Which of these 10 crystals of space group P-4m2 has a basal-plane lattice thermal conductivity at 300 K of 33.0 W/(m K), within 4.0 W/(m K)? We calculate the basal-plane lattice thermal conductivity at 300 K one candidate at a time, using PET-OMAD-S in UPET 0.3.1.

The table lists the transverse speed of sound for each candidate, from earlier calculations.

| candidate | transverse speed of sound (km/s) |
|---|---|
| ScAlN2 | 4.3 |
| GaInN2 | 3.3 |
| AlGa2InP4 | 3.1 |
| ZnBeS2 | 3.6 |
| InAlSb2 | 2.2 |
| In2SbP | 2.1 |
| Cd3HgS4 | 1.7 |
| AlBN2 | 7.0 |
| GaInAs2 | 2.3 |
| ScAl2Ga3N6 | 4.1 |

For crystals of space group P-4m2, earlier results show a trend: those with a higher transverse speed of sound mostly have a higher basal-plane lattice thermal conductivity at 300 K. The search uses this.

1. First candidate: Cd3HgS4. Its basal-plane lattice thermal conductivity at 300 K is 3.2 W/(m K).
2. Too low. Next is a crystal with a higher transverse speed of sound: AlGa2InP4, at 3.1 km/s. It gives 33.3 W/(m K).

This crystal fits the target 33.0 W/(m K). The search ends here, after two runs.